# Finding a crystal with a given effective electron mass among crystals of two elements

We search 8 crystals of two elements for a crystal whose effective electron mass is 0.389 mₑ to within 0.020 mₑ. Each candidate is calculated separately with PBEsol, using Quantum ESPRESSO 7.5.

From earlier calculations we already know the minimum direct gap of every candidate, as the following table shows.

| candidate | structure | minimum direct gap (eV) |
|---|---|---|
| MgTe2 | Pa-3 | 0.9 |
| AlF3 | ReO3 type | 8.3 |
| MgF2 | P6_222 | 6.6 |
| Si13Ge | R3m | 1.4 |
| ZrO2 | P2_1/c | 3.7 |
| B6P | R-3m | 2.4 |
| SrF2 | fluorite | 7.0 |
| Li3Sb | P6_3/mmc | 1.8 |

Among crystals of two elements, a larger minimum direct gap has mostly gone with a larger effective electron mass in earlier results. This guides which candidate to try next.

The search begins with Li3Sb, for which the effective electron mass is 0.275 mₑ. The value is too low. B6P, whose minimum direct gap is larger at 2.4 eV, comes next and gives 0.375 mₑ. The result is within the tolerance, so this is the crystal we were looking for.